A band gap of 3.7 eV, within 0.2 eV, is to be found among 9 crystals that contain tin. Calculations with r2SCAN in the unnamed plane-wave code are carried out for one candidate at a time. For each candidate, the mean nearest-neighbour distance has already been calculated. The values are given below.

```
candidate	structure	mean nearest-neighbour distance (Å)
Ti2SnPb3O9	Cmmm	2.0956
Ca2ZrSnO6	Fm-3m	2.1895
CuSnSb	Pmn2_1	2.5926
GaSn2	fluorite	2.9607
Si3SnO8	P2	1.7772
SiGe4Sn	P3m1	2.4616
TiW2SnS8	C2/m	2.4261
Ga2InSn3	I-4m2	2.8871
ZrHfSn2O6	R3m	2.0597
```

The selection makes use of the observation, from earlier results for crystals that contain tin, that a larger mean nearest-neighbour distance is mostly accompanied by a smaller band gap. For the first candidate, GaSn2, the calculation gives 0.0 eV. This result is too low, so a crystal with a smaller mean nearest-neighbour distance is taken next: Ca2ZrSnO6, with a mean nearest-neighbour distance of 2.1895 Å. It gives 4.5 eV. A linear estimate from the last two results puts the target at a mean nearest-neighbour distance of about 2.3266 Å. The closest remaining candidate is TiW2SnS8 (2.4261 Å), for which 0.0 eV is obtained. For a target of 3.7 eV, the results and the rule of the search point to a mean nearest-neighbour distance between 2.1895 Å and 2.4261 Å. None of the candidates not yet computed has a mean nearest-neighbour distance in this range, and the search was therefore concluded after three runs. The closest result was that of Ca2ZrSnO6, at 4.5 eV.